Which of 10 crystals of space group P-1 has a formation energy of -1.41 eV/atom, within 0.09 eV/atom? The formation energy is calculated for one candidate at a time, with PBEsol in VASP. The table lists the candidates with their known mean atomic mass.

| candidate | mean atomic mass (u) |
|---|---|
| Pd2PtSnTe4 | 130 |
| La2FeCoO6 | 49 |
| WSe3 | 105 |
| SrGe2O5 | 39 |
| Hf2SiGeO8 | 49 |
| Ir2WMoO8 | 66 |
| NaSb3H2O9 | 36 |
| Cd2B2O5 | 36 |
| AgSiF6 | 31 |
| AgPbF6 | 54 |

Earlier results for crystals of space group P-1 suggest a rule. A higher mean atomic mass mostly comes with a higher formation energy. Candidates were chosen with this in mind.

1. First, AgPbF6 is tried. It gives a formation energy of -1.58 eV/atom.
2. This falls short of the target. Ir2WMoO8 is chosen next, since its mean atomic mass of 66 u is higher. The result is -1.42 eV/atom.

This crystal is therefore the one sought.